For BiSbSe3 (single layer), the mean nearest-neighbour distance depends on biaxial strain in its plane. The aim is a value of 2.915 Å, within 0.001 Å. The calculations are done with MACE-MPA-0 in MACE 0.3.16. The settings at which a calculation may be performed are restricted to 0, +1, +2 and +4 %.

The search begins at 0 %. There the value is 2.887 Å. So far the result was too low. It is known that stretching a crystal usually moves its atoms apart. That pointed to +2 % as the next setting. The run gave 2.901 Å. A straight line through the last two runs reaches the target at about +4.0 %. The nearest available setting is +4 %. It gives 2.915 Å. This is within the tolerance. The search ends here.

The next table gathers the runs. Each row is one run, in the order it was made.

```json
[
  {"strain (%)": 0, "mean nearest-neighbour distance (Å)": 2.887},
  {"strain (%)": 2, "mean nearest-neighbour distance (Å)": 2.901},
  {"strain (%)": 4, "mean nearest-neighbour distance (Å)": 2.915}
]
```